Fermi velocity of crystals of space group Imm2: search for a target value

Which of 9 crystals of space group Imm2 has a Fermi velocity of 5.001 ×10⁵ m/s, within 0.100 ×10⁵ m/s? The Fermi velocity is calculated with PBE in VASP, one candidate at a time. The crystal structures were relaxed beforehand with PBEsol.

The mean atomic mass is already known for each candidate:

```
candidate  mean atomic mass (u)
CoNiCu2                   61.18
CoNiPt                   104.24
CoNiCu                    60.39
Co3Pd                     70.80
TiWSi2                    71.97
Ru3Mo                     99.79
Nb2AsP                    72.93
FeCoNi                    57.82
HfTi3                     80.52
```

Among crystals of space group Imm2, a higher mean atomic mass has mostly gone with a higher Fermi velocity in earlier results. The search uses this to pick the next candidate. For Co3Pd, the first candidate, the Fermi velocity comes out as 3.308 ×10⁵ m/s. Since the value is below the target, Ru3Mo is chosen for its higher mean atomic mass of 99.79 u. Its result is 4.935 ×10⁵ m/s. This crystal satisfies the target, and no further candidates are needed.